### What strain along [001] under uniaxial stress gives NaBr (rock salt) the volume per atom we are after

At what strain along [001] under uniaxial stress does the volume per atom of NaBr (rock salt) reach 27.660 Å³, to within 0.030 Å³? Calculations with SevenNet-0 in SevenNet 0.13.0 answer the question. The calculations can only be run at a fixed set of settings, however: 0, +1, +2 and +3 %.

The first run, at +2 %, gives 27.745 Å³.
At this point the value is too high. It is well established that stretching a crystal usually gives it more volume, so +1 % is the sensible next step. It gives 27.593 Å³.
No setting meets the target of 27.660 Å³. It lies between the values for the adjacent settings +1 % and +2 %, and both fall outside the tolerance. +1 % comes closest, with 27.593 Å³. A simple linear interpolation puts the crossing point at around +1.4 %.